# Screening crystals with the rock-salt structure for a wanted value of the lattice parameter a

Out of 13 crystals with the rock-salt structure we seek one whose lattice parameter a is 4.811 Å to within 0.090 Å, computing the lattice parameter a for one candidate at a time with revPBE+D3(BJ) in VASP. For every candidate, the mean atomic mass is known in advance:

| candidate | mean atomic mass (u) |
|---|---|
| LaP | 84.9 |
| TiC | 29.9 |
| ZrB | 51.0 |
| NbC | 52.5 |
| AlN | 20.5 |
| RbCl | 60.5 |
| HfB | 94.7 |
| CdS | 72.2 |
| LiCl | 21.2 |
| NaI | 74.9 |
| LaTe | 133.3 |
| MgO | 20.2 |
| InP | 72.9 |

For crystals with the rock-salt structure, earlier results suggest that the mean atomic mass and the lattice parameter a mostly rise together. Candidates with a higher mean atomic mass are therefore expected to have a larger lattice parameter a.

1. The first run is for LaP and gives 5.958 Å.
2. The value is too high, so the search turns to a lower mean atomic mass: ZrB, at 51.0 u, gives 4.843 Å.

The deviation is within the tolerance. The crystal sought has therefore been found after two runs.